Using PBEsol in VASP 6.6.1, we search for the strain along [001] under uniaxial stress at which the uniaxial stress of ZrHf3O8 (P-42m) equals -7.313 GPa within 0.600 GPa. The available runs cover -2, -1, +1 and +2 %, and no other settings.

Our first run is at +2 %. The result is 5.718 GPa.
So far the value is too high. Since more stretching needs more tensile stress, the next run uses +1 %, which gives 3.006 GPa.
A straight line through the last two runs reaches the target at about -2.8 %. The nearest available setting is -2 %, which gives -6.952 GPa.
That meets the target of -7.313 GPa within the tolerance, and the search ends.